For SrMg2N2 (P-3m1), the strain along [11-20] under uniaxial stress was varied to bring the lattice thermal conductivity at 300 K to 9.4 W/(m K), within 0.1 W/(m K). Each run was a PBEsol calculation in VASP. Runs were possible only at the settings -1.6, -0.8, 0, +0.8 and +1.6 %, so the calculations were limited to these values.

At 0 %, the first calculation gave 9.7 W/(m K). The value was above the target. Since one run could not show the direction, a second run was made at +1.6 %, which gave 9.0 W/(m K). A linear estimate from the last two runs put the target at about +0.69 %. The closest setting available was +0.8 %, and the run there gave 9.4 W/(m K). The result was within the tolerance, and the search ended here after three runs.